The question is which of 13 crystals that contain tin has a density of 8.840 g/cm³, within 0.300 g/cm³. The density is calculated with SevenNet-l3i5 in SevenNet, one candidate at a time. The mean atomic mass of each candidate, known in advance, is listed here.

| candidate | mean atomic mass (u) |
|---|---|
| Sr2ZrSnO6 (Fm-3m) | 48 |
| Li2SnTeO6 (R3) | 36 |
| SnSiO4 (F-43m) | 35 |
| Sr2HfSnO6 (P4/m) | 57 |
| Mg6AlSn (P-6m2) | 36 |
| GeSn2N4 (P2_1/m) | 52 |
| Fe2NiSn (F-43m) | 72 |
| Si5Ge3Sn4 (Cm) | 69 |
| CaSn2PbO6 (Pmm2) | 58 |
| Au8Sn (I4/mmm) | 188 |
| Co3Sn2S2 (R-3m) | 68 |
| Cu3Ag3Sn2 (R3m) | 94 |
| Ni2AgSn2 (P3m1) | 93 |

For crystals that contain tin, previous results suggest that the mean atomic mass and the density tend to rise together. So a candidate with a higher mean atomic mass is likely to have a higher density as well.

1. The calculation for Au8Sn, the first candidate, gives 16.648 g/cm³.
2. Too high. A lower mean atomic mass should help, so Cu3Ag3Sn2 is next, with a mean atomic mass of 94 u, and it gives 9.148 g/cm³.
3. The linear estimate through the last two runs is a mean atomic mass near 90 u. The best match left is Ni2AgSn2, with 93 u, giving 8.832 g/cm³.

So this crystal is the one, found after three runs.